### Screening crystals of four elements for a target transverse speed of sound

We sought, among 11 crystals of four elements, a crystal with a transverse speed of sound of 2.911 km/s to within 0.090 km/s. Candidates were calculated one after another with MACE-MPA-0 using MACE 0.3.16. Values of the mean nearest-neighbour distance from earlier calculations are collected for all candidates in the following table.

```
candidate   structure  mean nearest-neighbour distance (Å)
ZrTi2PtSi4         Pm                                 2.49
Zr2TiSiO8        C2/m                                 1.90
SrAg4PbO4          C2                                 2.15
Si4Ge3Sn2C         Cm                                 2.29
Ba3Zr2HfO9     P4/mmm                                 2.29
ScAlInN3           Cc                                 1.98
PdPtBiSb         P3m1                                 2.78
ScGaInN3           Cm                                 2.05
Ti2CoAuGe2     Pmn2_1                                 2.51
HfGeSn2O8        Pmmm                                 2.02
Mn3Fe3GeSn      P-6m2                                 2.54
```

Earlier results establish a tendency within crystals of four elements: those with a larger mean nearest-neighbour distance mostly have a lower transverse speed of sound. The candidates were chosen with this in mind.

The search started with SrAg4PbO4, whose transverse speed of sound comes out as 1.269 km/s. To raise the result, we selected a crystal with a smaller mean nearest-neighbour distance: Zr2TiSiO8, at 1.90 Å. Its calculation yields 4.687 km/s. Fitting a straight line to the last two points, the target corresponds to a mean nearest-neighbour distance near 2.03 Å. HfGeSn2O8, at 2.02 Å, is the nearest candidate left and yields 3.592 km/s. Linear estimation from the two most recent results points to a mean nearest-neighbour distance of about 2.09 Å. Among the remaining crystals, ScGaInN3, with 2.05 Å, is closest and gave 3.085 km/s. The search concluded without a match. On the basis of the results obtained and the rule that guided the selection, the desired crystal should have a mean nearest-neighbour distance between 2.05 Å and 2.15 Å, but none of the untried candidates falls within this interval. The closest result was that of ScGaInN3, at 3.085 km/s.